For SiC (P6_3mc), the strain normal to the plane should reach 0.141 %, within 0.040 %. The biaxial strain in the (10-10) plane needed is found with PET-MAD-S 1.6 in UPET 0.3.1. The choice is limited to -1, -0.5, +0.5 and +1 %, since runs are possible only there.

Starting at +0.5 %, the value is -0.192 %. -0.5 % comes next and gives 0.167 %. It was chosen because the value so far is too low and a crystal that is stretched in a plane usually gets thinner across it.

This is within the tolerance, so the search ends after two runs. By interpolation, the value 0.141 % itself lies at about -0.428 %.